### A search among films that contain antimony for a crystal with a given ionisation energy

The task is to find, among 11 films that contain antimony, a crystal with an ionisation energy of 4.253 eV to within 0.030 eV. Each candidate is calculated in turn with PBEsol in CP2K.

For each candidate, the band gap has already been calculated, and these values are collected in the following table.

| candidate | crystal structure | film | band gap (eV) |
|---|---|---|---|
| GaInSbAs(11-20) | P3m1 | 8.6 Å | 0.962 |
| In6SbAs5(010) | Cm | 13.1 Å | 0.420 |
| Ga5Sb2As3(110) | – | 10 Å, Sb at the surface | 0.232 |
| BiSbTeO2(101) | – | 8 Å, Sb at the surface | 0.795 |
| AlInSbP(11-20) | P3m1 | 4.3 Å | 1.489 |
| In2SbP(11-20) | R3m | 6.6 Å | 0.240 |
| Ga5Sb4As(100) | I-4 | 14.3 Å | 0.581 |
| Li3Sb(110) | Fm-3m | 11.5 Å | 0.884 |
| HfTiCo2Sb2(11-20) | R3m | 8.4 Å | 0.162 |
| SrZn2Sb2(11-20) | P-3m1 | 6.7 Å | 0.364 |
| In3Sb2As(100) | I-4m2 | 9.1 Å | 0.550 |

Among films that contain antimony, a larger band gap has mostly gone with a higher ionisation energy in earlier results, which helped direct the search.

1. Starting with GaInSbAs(11-20), the calculated ionisation energy is 4.842 eV.
2. This is too high, so a crystal with a smaller band gap comes next: In6SbAs5(010), whose band gap is 0.420 eV. It gives 4.615 eV.
3. With the result too high, the search moves to HfTiCo2Sb2(11-20), whose band gap of 0.162 eV is smaller, and obtains 4.238 eV.

Its value matches the target of 4.253 eV within the tolerance, so this crystal is the one the search was looking for.